Calculations with PBEsol in VASP 6.6.1 locate the strain along [110] under uniaxial stress that brings the uniaxial stress of PbTiO3 (P4mm) to 2.817 GPa, within 0.200 GPa. The computed data cover only the settings -1.6, -0.8, +0.8 and +1.6 %.

Initially, at +0.8 %, the value is 1.363 GPa.

The result is too low, and because more stretching needs more tensile stress, the correction points toward +1.6 %. The run there gives 2.865 GPa.

The result matches the target of 2.817 GPa within the tolerance, so the search ends after two runs.